**Which of the crystals of space group Amm2 that contain carbon has the density we want**

I used PBE in GPAW to find which of 10 crystals of space group Amm2 that contain carbon reaches a density of 8.983 g/cm³. The tolerance was 0.500 g/cm³, and each run covered one candidate. For all candidates, the mean atomic mass is known beforehand:

| candidate | mean atomic mass (u) |
|---|---|
| LiGe2C4 | 28.61 |
| TaNb4C5 | 61.26 |
| LiPb2C4 | 67.05 |
| Si3SnC4 | 31.38 |
| TaW2CN2 | 98.11 |
| Ta7WCN5 | 109.47 |
| LiSn2C4 | 41.77 |
| BaB2C6 | 25.67 |
| BaBC7 | 25.80 |
| LiSi2C4 | 15.88 |

I went by a trend seen in earlier results for crystals of space group Amm2 that contain carbon. Those with a higher mean atomic mass mostly have a higher density.

1. The search began with LiGe2C4. That gives 3.745 g/cm³.
2. The value is too low. Next came TaNb4C5, with a higher mean atomic mass of 61.26 u. That gives 8.778 g/cm³.

That settles it, after two runs in total.